Which of 11 crystals that contain caesium has a band gap of 1.0 eV, within 0.2 eV? The band gap is computed one candidate at a time with HSE06 in Quantum ESPRESSO 7.5. Relaxation was done separately, with r2SCAN. For all candidates the mean atomic mass is known already:

| candidate | structure | mean atomic mass (u) |
|---|---|---|
| CsCuS2 | Cmcm | 65.1 |
| CsKS2 | P-62m | 59.0 |
| CsClO3 | R3m | 43.3 |
| CsRbNaYCl6 | F-43m | 54.3 |
| CsRbPdBr6 | F-43m | 89.4 |
| CsCdP | P4/nmm | 92.1 |
| CsMgI3 | P6_3/mmc | 107.6 |
| Cs3LaBr6 | Fm-3m | 101.7 |
| CsMgCl3 | P6_3/mmc | 52.7 |
| CsHgBr3 | cubic perovskite | 114.6 |
| CsRbPdBrCl5 | Imm2 | 64.7 |

Going by past results for crystals that contain caesium, those with a higher mean atomic mass mostly show a smaller band gap, and the candidate is chosen accordingly. First up: CsRbPdBrCl5, giving 2.0 eV. Too high. A higher mean atomic mass should help, so CsCuS2 (65.1 u) comes next and yields 1.7 eV. Since the value is too high, the next candidate is CsRbPdBr6, whose mean atomic mass is higher (89.4 u). Result: 1.5 eV. Above the target. A higher mean atomic mass is tried with CsCdP (92.1 u), which gives 0.9 eV. That is the one, so no further candidates need to be checked.